## Search among crystals that contain tellurium for a target effective electron mass

The question is which of 10 crystals that contain tellurium has an effective electron mass of 0.360 mₑ, within 0.020 mₑ. The effective electron mass is calculated for one candidate at a time with GLLB-SC in GPAW. Prior to these calculations, the structures were relaxed with PBE. For reference, minimum direct gap is listed below for all candidates, taken from calculations made earlier.

| candidate | structure | minimum direct gap (eV) |
|---|---|---|
| Zn2Cd2TeSe3 | Pmm2 | 1.0 |
| CdSnTeSe | Pmm2 | 1.4 |
| MgZnCd2Te4 | I-4 | 2.0 |
| Li3TaTe4O12 | P1 | 5.0 |
| Cd4PTe2Br | Pmm2 | 0.9 |
| Zn2TeSe | P3m1 | 1.0 |
| Cd4Te2SeS | Pm | 1.0 |
| Zn2CdHgTe4 | Cm | 0.7 |
| TiTl2CdTe4 | I-42m | 2.1 |
| Li2GeTeO6 | R3 | 3.5 |

Among crystals that contain tellurium, a larger minimum direct gap has mostly been found together with a larger effective electron mass in earlier results. The choice of the next candidate was guided by this.

First, MgZnCd2Te4 is tried, giving 0.124 mₑ. With the result below the target, Li2GeTeO6 is calculated next, as its minimum direct gap of 3.5 eV is larger. This yields 0.550 mₑ. Since the value is too high, a smaller minimum direct gap is looked for. TiTl2CdTe4 (2.1 eV) is chosen and gives 0.354 mₑ. Since the result lies within the tolerance of the target, the search among the crystals is ended here, after three runs.